**Which biaxial strain in the (0001) plane gives CaGaAgSb2 (P3m1) the wanted mean nearest-neighbour distance**

The mean nearest-neighbour distance of CaGaAgSb2 (P3m1) should come to 2.7910 Å, within 0.0009 Å. The question is which biaxial strain in the (0001) plane achieves this, and PBEsol calculations in VASP 6.6.1 settle it. Runs were possible at a fixed set of values, namely -2, -1, 0, +1 and +2 %.

A first run at 0 % returns 2.7988 Å. The value stands too high at this point. Because stretching a crystal usually moves its atoms apart, the right move is clear. The search goes to -1 %. There it finds 2.7946 Å.

Following a straight line through the last two points leads to about -1.9 %. The nearest setting on offer is -2 %, and it yields 2.7912 Å. That counts as a match for 2.7910 Å. The search stops after three runs.